**Density among crystals of space group R-3m**

The aim is to identify, among 10 crystals of space group R-3m, a crystal with a density within 0.3 g/cm³ of 2.8 g/cm³. The density is obtained with PBE in VASP for a single candidate at a time.

The mean atomic mass is already known for each candidate and is listed below:

```
candidate  mean atomic mass (u)
SnC2                         48
LiF                          13
NaTi                         35
Tl2Os                       200
Y2As                         84
LaTaTl3                     187
Pb3F2                       132
SiC                          20
Ti2Al3N5                     25
MgW                         104
```

Among crystals of space group R-3m, a higher mean atomic mass has generally gone together with a higher density in earlier results, and the search makes use of this. Y2As is calculated first and gives 4.8 g/cm³. Since the value is too high, NaTi is calculated next, its mean atomic mass (35 u) being lower. The result is 2.7 g/cm³. This crystal therefore meets the requirement, and the search ends.